**Finding a crystal with a target electron affinity among films with (100) faces**

To find an electron affinity of 1.668 eV, within 0.100 eV, among 11 films with (100) faces, I ran r2SCAN+D3(BJ)-ATM calculations in the unnamed plane-wave code for one candidate after another.

Earlier calculations provide the band gap for every candidate, as shown in the following table.

| candidate | crystal structure | film | band gap (eV) |
|---|---|---|---|
| CaSO4(100) | Cmcm | 10.5 Å | 6.448 |
| ZnAlNO(100) | Pca2_1 | 11.0 Å | 2.184 |
| CsCSN(100) | Pnma | 12.3 Å | 4.875 |
| SrHfO3(100) | Pnma | 5.8 Å | 3.698 |
| SrAlGaSe4(100) | P4/nbm | 15.3 Å | 2.499 |
| HfO2(100) | P4_2/nmc | 14.4 Å | 4.362 |
| AlGa2As3(100) | Imm2 | 8.0 Å | 1.352 |
| Mg2ZnCd2S5(100) | Imm2 | 4.0 Å | 2.990 |
| ZnHg2TeS2(100) | Imm2 | 8.6 Å | 1.482 |
| Sr3Ca3Ti6S4O14(100) | – | 8 Å, S at the surface | 1.631 |
| Sr2ZnCu2S2O2(100) | I4/mmm | 6.0 Å | 0.742 |

The choice of the next candidate is guided by earlier results for films with (100) faces, in which a larger band gap mostly coincided with a smaller electron affinity.

The calculation for SrAlGaSe4(100), the first candidate, gives 3.838 eV.

Since the result is above the target, I chose a crystal with a larger band gap, namely CsCSN(100) (4.875 eV), which gave 0.902 eV.

A linear estimate from the last two points places the target near a band gap of 4.255 eV. The closest remaining candidate is HfO2(100), at 4.362 eV, which yielded 1.636 eV.

This crystal is accordingly the one that was being looked for, and no further candidates need to be examined.